Determination of the strain along [111] under uniaxial stress at which SrTiO3 (cubic perovskite) attains a target minimum direct gap

We searched for the strain along [111] under uniaxial stress that brought the minimum direct gap of SrTiO3 (cubic perovskite) to 3.31 eV, within 0.02 eV, using HSE06 calculations performed with VASP. The geometries used here were taken from earlier relaxations with LDA. The grid of settings comprised -4.5, -3, -1.5 and 0 % only.

The initial setting was −1.5 %, giving 3.56 eV.
A second run was needed to determine the direction, because the value was too high. At −4.5 % it gave 3.31 eV.
This was within the tolerance, and the search ended.